Among 10 crystals of three elements, the question is which has an effective hole mass of 0.625 mₑ, within 0.020 mₑ. To answer it, candidates are calculated in turn with LDA in GPAW with local orbitals. All structures were first relaxed with r2SCAN+D3(BJ). Only then were the listed properties calculated, with a different method. Previous calculations provide the minimum direct gap of each candidate. They are listed in the table below.

| candidate | structure | minimum direct gap (eV) |
|---|---|---|
| ZrSn3S8 | P2/m | 0.775 |
| Ga3In5S8 | P3m1 | 0.677 |
| Ga3InS4 | P3m1 | 1.097 |
| ScAlSe3 | P3m1 | 1.041 |
| Sn2SeS3 | Cm | 1.064 |
| Ga4TeSe3 | P3m1 | 0.411 |
| Mo2SeS3 | Pm | 1.506 |
| MgSn3O4 | Pmm2 | 1.910 |
| Bi6Te7Se2 | C2/m | 0.423 |
| In2SeS | Cm | 1.309 |

For crystals of three elements, previous results suggest a simple guide: where the minimum direct gap is larger, the effective hole mass is mostly larger as well. The candidates are picked with this in mind.

First calculated is Ga3InS4, and the result is 0.355 mₑ.

The result falls short, and the next choice is MgSn3O4, whose minimum direct gap of 1.910 eV is larger. It yields 0.633 mₑ.

With this result the search is complete, and this is the crystal that was looked for.